The band gap of 10 crystals that contain indium is calculated one candidate after another with PBEsol in FLEUR, until one is within 0.040 eV of 0.950 eV. Known values of mean atomic mass for each candidate are given in the table.

| candidate | structure | mean atomic mass (u) |
|---|---|---|
| GaIn2Ag12Sn | I4/mmm | 107.0 |
| In2HgS4 | spinel | 79.8 |
| InBi | P4/mmm | 161.9 |
| Sc2AlIn2N5 | R3m | 41.7 |
| TaInNi2 | Heusler | 103.3 |
| Nb3InN4 | Pm-3m | 56.2 |
| AlGaInSb3 | Imm2 | 96.1 |
| Ga3InCd2O8 | R-3m | 48.3 |
| BaIn3 | Cu3Au type | 120.4 |
| In2CdO4 | spinel | 58.0 |

Among crystals that contain indium, a higher mean atomic mass has mostly gone together with a smaller band gap in earlier results, and the choice was made accordingly. The first candidate is BaIn3, with a band gap of 0.000 eV. The value is under the target. Next is Ga3InCd2O8, whose mean atomic mass is lower, at 48.3 u. The result is 1.333 eV. A straight line through the last two results puts the target at a mean atomic mass of about 69.0 u. Of the crystals left, In2HgS4 comes nearest, at 79.8 u, and gives 0.443 eV. A straight line through the last two results puts the target at a mean atomic mass of about 61.9 u. Of the candidates left, In2CdO4 comes nearest, with 58.0 u, and it gives 0.955 eV. The result matches the target of 0.950 eV, so this is the crystal sought. The search took four runs.